Problem: determine the biaxial strain in the (001) plane that gives Cu2Pt (C2/m) a volume per atom of 13.10 Å³ ± 0.02 Å³. Method: PET-MAD-S 1.6, as run in UPET 0.3.1. For this question, the available settings are 0, +1, +2 and +3 % only.

Starting at 0 %, the calculation gives 12.95 Å³. The value so far is too low. Since stretching a crystal usually gives it more volume, the next setting is +2 %, which gives 13.28 Å³.

A linear estimate gives about +0.9 %. The next run uses the nearest available setting, +1 %, and yields 13.11 Å³. The target is reached within the tolerance after three runs, and the search ends here.